To settle which strain along [100] under uniaxial stress yields a Fermi velocity of 3.571 ×10⁵ m/s for ZrTiGe2 (Amm2), within 0.009 ×10⁵ m/s, a series of AM05 calculations was run in VASP. Before these calculations, the crystal structures had been relaxed with a different method, PBE. Runs are available at -1.5, -0.75, 0, +0.75 and +1.5 % and at no other settings.

A first calculation at +1.5 % yields 3.493 ×10⁵ m/s.

Since the opening run was already at an extreme setting and fell short, the search could only move in one direction from there. It turned next to +0.75 %, which yields 3.569 ×10⁵ m/s.

The run at +0.75 % gives 3.569 ×10⁵ m/s, close enough to 3.571 ×10⁵ m/s. The search is complete.